Search over 10 films with (11-20) faces for an ionisation energy of 4.76 eV, within 0.08 eV. Method: PBE. Program: VASP 6.6.1. One candidate per run. Geometries were not relaxed here. They were taken from a relaxation with LDA.

From earlier calculations, the candidates have the following values of band gap.

```
candidate,crystal structure,film,band gap (eV)
Pb3TeSeS(11-20),P3m1,8.6 Å,1.0
NaAlSeS(11-20),R3m,9.0 Å,1.9
Y2Ga5In3N10(11-20),–,"8 Å, Y at the surface",1.3
GaInSb2(11-20),R3m,4.4 Å,1.1
MgSnSeS(11-20),R3m,7.8 Å,1.3
SiGe2Sn(11-20),P3m1,"4.1 Å, H-capped",2.6
NaNbO3(11-20),R3c,10.8 Å,2.7
SbAs(11-20),R3m,6.1 Å,0.2
GaInN2(11-20),–,"8 Å, In at the surface",0.8
NaCNO(11-20),R3m,3.5 Å,4.9
```

The choice follows a trend seen in earlier results for films with (11-20) faces. There, a larger band gap mostly means a higher ionisation energy.

The search starts with SiGe2Sn(11-20). The result is 5.42 eV.

The result is above the target. NaAlSeS(11-20) has a smaller band gap (1.9 eV) and is tried next. It gives 4.79 eV.

This is the one that was looked for, with the target of 4.76 eV met.